The exercise asked at which strain along [001] under uniaxial stress the density of BaTiO3 (P4mm) reached 6.169 g/cm³, within 0.005 g/cm³. Calculations with PBEsol in GPAW were used to answer it. Only -3, -2, -1 and 0 % were open to calculation, so the answer had to be chosen from among these values.

The first run, at −2 %, gave 6.138 g/cm³.

The result so far was too low. Since stretching a crystal usually lowers its density, the next run used −3 %, which gave 6.171 g/cm³.

This was within the tolerance of the target, and the search ended after two runs.